The mean nearest-neighbour distance of GaP (zinc blende) should come to 2.3782 Å, within 0.0010 Å. The question is which biaxial strain in the (001) plane achieves this, and revTPSS calculations in VASP settle it. The calculations could be run only at -0.8, 0, +0.8 and +1.6 %.

The first run, at 0 %, gives 2.3636 Å. So far the value is too low. Physics tells us that stretching a crystal usually moves its atoms apart. That points the search toward +1.6 %. The run there gives 2.3776 Å. That is within the tolerance, so the search ends here.